**Finding a given surface energy among films with (100) faces that contain antimony**

Goal: a surface energy of 1.42 J/m², within 0.04 J/m², among 10 films with (100) faces that contain antimony. Method PBEsol, program VASP, one crystal per run.

Known values of mean nearest-neighbour distance from previous calculations, per candidate:

```
candidate,crystal structure,film,mean nearest-neighbour distance (Å)
SbSe3(100),P4/mmm,8.7 Å,2.6605
Ag3Sb(100),Pmmn,12.0 Å,2.9071
Cs5Sr2Sb3(100),I4/mmm,8.8 Å,3.5747
AlGaInSb3(100),Imm2,8.9 Å,2.6843
InSb(100),I-4m2,5.8 Å,3.0457
Ga2InSb2As(100),I-4m2,5.5 Å,2.7650
GaNi2Sb(100),Pmn2_1,5.4 Å,2.3970
CoSb2O6(100),P4_2/mnm,7.0 Å,1.9632
Ga5SbAs2P2(100),I-4m2,6.0 Å,2.4180
CeZnSbO(100),P4/nmm,4.1 Å,2.4194
```

Earlier results for films with (100) faces that contain antimony show that a larger mean nearest-neighbour distance mostly goes with a lower surface energy. This guides the choice of candidates here.

1. The first candidate, Cs5Sr2Sb3(100), gives 0.30 J/m².
2. Below target, so smaller mean nearest-neighbour distance next: CeZnSbO(100), mean nearest-neighbour distance 2.4194 Å, gives 0.72 J/m².
3. To bring the result up, GaNi2Sb(100) is calculated next, with a smaller mean nearest-neighbour distance of 2.3970 Å. It gives 1.40 J/m².

This crystal fits. No further candidates checked.